For Si (I4_1/amd), the strain along [110] under uniaxial stress giving a maximum zone-centre phonon frequency without LO shift of 362 cm⁻¹ within 2 cm⁻¹ is located with PBEsol calculations in VASP. Only -2.4, -1.2, 0, +1.2 and +2.4 % are supported as settings for new runs.

A first run is made at 0 %, giving 342 cm⁻¹. Since the result is too low and one run does not show the direction, -2.4 % is tried next. The result is 361 cm⁻¹. The target of 362 cm⁻¹ is thus met within the tolerance, and the search is concluded after two runs.